**Target mean nearest-neighbour distance of Ga4Te3Se (P3m1) and the corresponding biaxial strain in the (0001) plane**

At what biaxial strain in the (0001) plane does Ga4Te3Se (P3m1) have a mean nearest-neighbour distance of 2.5450 Å, within 0.0008 Å? This is determined by calculation, using PBE+D3(BJ) in GPAW 26.7.0. Runs are limited to 0, +0.75, +1.5 and +2.25 %, and no intermediate settings are available.

The initial run was made at 0 % and gave 2.5403 Å. The value so far is too low. Since stretching a crystal usually moves its atoms apart, the next setting is +1.5 %, on the side this indicates. It gives 2.5505 Å.

A straight line through the last two runs suggests +0.69 %. The nearest setting that can be used is +0.75 %, giving 2.5452 Å. The result is within tolerance of the target of 2.5450 Å, and the search closes here.